Picking a crystal by electron affinity among sheets that contain sulfur

Task: among 11 sheets that contain sulfur, find one with an electron affinity of 5.685 eV, within 0.060 eV. Each candidate is calculated separately with PBEsol in GPAW. Structures were not relaxed with the method used here but earlier, with r2SCAN+D3(BJ).

For each candidate, the band gap was obtained in earlier calculations. The values are collected here.

| candidate | form | band gap (eV) |
|---|---|---|
| Pt2SnSe4S2 | 2 layers | 1.26 |
| WMoSe3S | 2 layers | 1.14 |
| HfS3 | single layer | 0.99 |
| Hf2SnS6 | 2 layers | 0.95 |
| InS | 2 layers | 1.34 |
| HfSeS | 3 layers | 0.54 |
| TiSn2S6 | 2 layers | 0.48 |
| Hf3SeS5 | 3 layers | 0.98 |
| HfS2 | 3 layers | 1.06 |
| HfTiS4 | single layer | 0.37 |
| MoS2 | single layer | 1.66 |

For sheets that contain sulfur, the band gap and the electron affinity mostly move in opposite directions in earlier results, with a larger band gap going with a smaller electron affinity. The choice below follows this.

1. As a first candidate, InS gives 4.758 eV.
2. With the value below the target, Hf2SnS6 is chosen for its smaller band gap of 0.95 eV. It yields 5.612 eV.
3. That is too low, so the next candidate should have a smaller band gap: HfSeS, with 0.54 eV. It gives 5.225 eV.
4. Moving to HfSeS took the value away from the target. Since band gap does not tell the whole story, the search continues. Since the result is too low, we pick a crystal with a smaller band gap, namely HfTiS4 (0.37 eV), and get 5.714 eV.

That is within the tolerance, so this crystal is the answer, found after four runs.